Calculations with PBE in SIESTA 5.4.2 were used to find at which share of Ti replaced by Co the mean nearest-neighbour distance of Ti (fcc) came to 2.91 Å, within 0.02 Å. The runs were restricted to the following settings: 0, 25, 50 and 100 %.

A first calculation at 50 % yielded 2.58 Å. The value lay below the target. Since a single run gave no direction, a second was made at 100 %, giving 2.48 Å. The result had moved away from the target. A run on the opposite side, at 25 %, gave 2.78 Å. The change was in the right direction but too small. A run further along, at 0 %, gave 2.91 Å. This met the tolerance, and the search stopped after four runs.